### Which uniaxial strain along z gives TiC (rock salt) the wanted pressure

This entry looks for the uniaxial strain along z at which TiC (rock salt) has a pressure of -3.8 GPa, within 0.4 GPa. The runs use PBE in the unnamed code. Calculations can be run at -3, -2.5, -2, -1.5, -1, -0.5, +0.5, +1, +1.5, +2, +2.5 and +3 % and at no other settings.

The first calculation is done at -1.5 %. It gives 4.0 GPa. The last result was too high. The choice of the next setting follows from the fact that stretching a crystal lowers the pressure in it. That setting is +0.5 %. It yields -1.2 GPa.

The next setting comes from a straight line through the last two runs, which gives about +1.50 %. The nearest available choice is +1.5 %. The run there gives -3.5 GPa. The search ends here, after three runs. The result is within the tolerance.